At which pressure does Zn3Cd2SeS4 (R3m) reach a volume per atom of 21.96 Å³, within 0.02 Å³? This is answered with Stillinger-Weber calculations in LAMMPS 22 Jul 2025. Only the settings 0, 0.5, 1 and 1.5 GPa are available for calculation.

The search starts at 0 GPa, which gives 22.37 Å³. The search has so far given a value that is too high. We used the fact that pressure lowers the volume per atom to choose the next setting. That setting is 0.5 GPa. The result is 22.22 Å³. The last two runs, joined by a straight line, point to about 1.37 GPa. The closest available setting, 1.5 GPa, gives 21.95 Å³. This is within the tolerance. The search is complete.